At which biaxial strain in the (001) plane does the density of Li2MnCoP2 (P-4m2) come to 3.942 g/cm³, within 0.005 g/cm³? This is determined by calculations with PBE in VASP. No settings other than -1, -0.5, 0, +0.5 and +1 % can be run.

Starting at 0 %, the result is 3.902 g/cm³.

Status: the value is too low. It is known that stretching a crystal usually lowers its density. Setting -0.5 % lies on the side this indicates, and its result is 3.927 g/cm³.

A straight line through the two latest points meets the target near -0.80 %, so -1 % is chosen. Result: 3.953 g/cm³.

Between -1 % and -0.5 % there is no further setting to try, and the target of 3.942 g/cm³ sits between their results without either being close enough. The nearest value is 3.953 g/cm³, from -1 %. Interpolation between the two points puts the target at about -0.79 %.